## Finding a crystal with a specified transverse speed of sound among crystals of space group Fm-3m that contain oxygen

For 13 crystals of space group Fm-3m that contain oxygen, the aim is to find one with a transverse speed of sound of 3.60 km/s (tolerance 0.05 km/s). The transverse speed of sound was obtained one candidate at a time, using PET-OMat-S in UPET 0.3.1.

Values of mean atomic mass are known in advance for all candidates and are shown below.

```
candidate  mean atomic mass (u)
NiMoPb2O6                 66.50
BaSrZr2O6                 50.34
RbLaV2O6                  42.23
Sr2VSbO6                  44.39
SrCaRu2O6                 42.58
SrFeRu2O6                 44.16
Ba2TiMoO6                 51.45
BaCaMn2O6                 38.33
La2MnCoO6                 48.77
Ba2HgTeO6                 69.88
SrRu2PbO6                 59.30
KBaTa2O6                  63.43
Ca2NiMoO6                 33.08
```

The choice was guided by a trend seen in earlier results for crystals of space group Fm-3m that contain oxygen: a higher mean atomic mass mostly comes with a lower transverse speed of sound.

For Ca2NiMoO6, taken as the first candidate, 3.77 km/s is obtained. As the result is above the target, BaCaMn2O6 was chosen next for its higher mean atomic mass (38.33 u). This gives 3.94 km/s. The rule of thumb fails for BaCaMn2O6, whose result is further from the target. This shows that mean atomic mass is not the whole story, and the search continues. To bring the result down, SrFeRu2O6 was tried, having a higher mean atomic mass of 44.16 u. It gives 2.74 km/s. A straight line through the last two results puts the target at a mean atomic mass of about 39.98 u. Of the remaining candidates, RbLaV2O6 comes nearest (42.23 u), and it gives 3.63 km/s. With the target of 3.60 km/s matched within tolerance, the search ends at this crystal after four runs.